Target band gap for PtSnS4 (P-3m1): search over biaxial strain in the (0001) plane

For PtSnS4 (P-3m1), the biaxial strain in the (0001) plane giving a band gap of 0.70 eV within 0.02 eV is located by calculations with PBE+D3(BJ) in VASP 6.6.1. Calculations are available only at the following settings: -1, 0, +1 and +2 %.

The first run, at 0 %, gives 0.59 eV.

This is below the target, and a single run does not show which way to go, so a second run is made at -1 %. It gives 0.69 eV. The result agrees with the target of 0.70 eV within the tolerance, so no further runs were made.